Using AM05 in VASP 6.6.1, I looked for the pressure that brings the mean nearest-neighbour distance of Ge (P6_3/mmc) to 2.432 Å, to within 0.002 Å. I should say that runs are possible at 0, 1.5, 3 and 4.5 GPa and at nothing in between.

The first run, at 0 GPa, gave 2.467 Å. Up to now the value is too high. It is known that pressure usually brings the atoms closer together. Following that, the search moves on to 1.5 GPa, where the result is 2.449 Å.

A straight line through the last two runs reaches the target at about 2.9 GPa. The nearest setting available is 3 GPa, which gave 2.432 Å. That meets the target within the tolerance, so there was no need to go further. In all, the search used three runs.